Strain normal to the plane of B3PN2 (I-4m2) as a function of biaxial strain in the (100) plane

The search described here concerns the biaxial strain in the (100) plane at which the strain normal to the plane of B3PN2 (I-4m2) attains 1.428 %, allowing a deviation of 0.100 %. It relies on calculations with MACE-MPA-0+D3(BJ), run in MACE. The set of permitted settings comprises -2, -1, +1 and +2 % and nothing beyond these.

At −1 %, the first run produces a value of 0.746 %. The result so far is too low. The relation that a crystal that is stretched in a plane usually gets thinner across it determines the side on which the search continues, and the calculation at −2 % yields 1.494 %.

The result is therefore close enough to the target of 1.428 %, and the search ends after two runs. An interpolation between the runs indicates that exactly 1.428 % corresponds to about −1.91 %.